Screening crystals that contain molybdenum by maximum zone-centre phonon frequency without LO shift

I look among 10 crystals that contain molybdenum for one with a maximum zone-centre phonon frequency without LO shift of 156.79 cm⁻¹ within 20.00 cm⁻¹, calculating each candidate in turn with SevenNet-0 in SevenNet.

The table gives the volume per atom of each candidate, taken from earlier calculations.

| candidate | volume per atom (Å³) |
|---|---|
| RuWMo2 (Heusler) | 15.5 |
| MoTeO6 (P4/mbm) | 13.5 |
| Cr2MoO9 (Cmmm) | 13.9 |
| Zr2MoN3 (P-3m1) | 11.5 |
| Ti2MoGe2 (P4/mbm) | 15.9 |
| Ta2WMo (Immm) | 17.0 |
| HfMo2N3 (Immm) | 10.6 |
| WMo (Cmme) | 16.1 |
| W2MoC3 (P-6m2) | 10.5 |
| NbMo2CN2 (P3m1) | 10.7 |

I chose candidates with this in mind: among crystals that contain molybdenum, earlier results show that the maximum zone-centre phonon frequency without LO shift is mostly lower where the volume per atom is larger. NbMo2CN2 comes first, and its maximum zone-centre phonon frequency without LO shift is 724.91 cm⁻¹. To bring the value down, I pick Ti2MoGe2, with a larger volume per atom (15.9 Å³), and get 268.59 cm⁻¹. That is too high, so I take a crystal with a larger volume per atom next: Ta2WMo, with 17.0 Å³. It gives 162.74 cm⁻¹. So this crystal is the one I was looking for, found after three runs.